The task is to determine the biaxial strain in the (001) plane at which the minimum optical phonon frequency of LaAlO3 (cubic perovskite) reaches 130.4 cm⁻¹, within 1.0 cm⁻¹. This is addressed by calculations with MACE-MPA-0+D3(BJ) in MACE 0.3.16. Calculations are available only at the following settings: 0, +0.75, +1.5 and +2.25 %.

The search begins at 0 %, which gives 139.3 cm⁻¹. The first run used the setting at one end of the available range, and its result was too high. Only settings on one side therefore remain, and the next run uses +1.5 %. It gives 121.2 cm⁻¹. A linear estimate from the last two runs places the target near +0.74 %. The run is therefore made at +0.75 %, the closest available setting, and gives 130.7 cm⁻¹. This satisfies the tolerance, and the search is concluded.